Finding the pressure that gives InF3 (R-3c) a chosen band gap

I tried to determine the pressure at which InF3 (R-3c) reaches a band gap of 7.32 eV, allowing a deviation of 0.01 eV. All runs were done with PBE0@PBE in GPAW 26.7.0. For the geometry of each crystal I used structures relaxed earlier with r2SCAN. I could only run the calculations at 0, 4, 8 and 12 GPa.

My first run, at 0 GPa, gave 7.17 eV.

I began with the extreme setting, but the value it gave was too low. All remaining settings lay on one side of it. With 4 GPa I obtained 7.26 eV.

A straight line through the last two runs reaches the target at about 6.7 GPa. The nearest setting I could use was 8 GPa, and it gave 7.31 eV.

Because this result is within the tolerance of the target, I did not need any further runs.